Calculations with r2SCAN in VASP locate the pressure at which the lattice parameter a of Ag2AuBi2 (Cmce) comes to 10.692 Å, accepting a deviation of 0.020 Å. We compute this quantity only at 0, 0.5, 1 and 2 GPa.

At 0 GPa, the calculation yields 10.833 Å.

With the current value too high, we turn to 1 GPa, because pressure usually shortens the lattice parameters. This run yields 10.744 Å.

From a linear estimate, the target lies at about 1.58 GPa. The nearest setting we can use is 2 GPa, and it yields 10.658 Å.

The neighbouring settings 1 GPa and 2 GPa bracket the target of 10.692 Å, yet both results lie outside the tolerance. Setting 2 GPa comes closest at 10.658 Å. Linear interpolation between the two places the target near 1.60 GPa.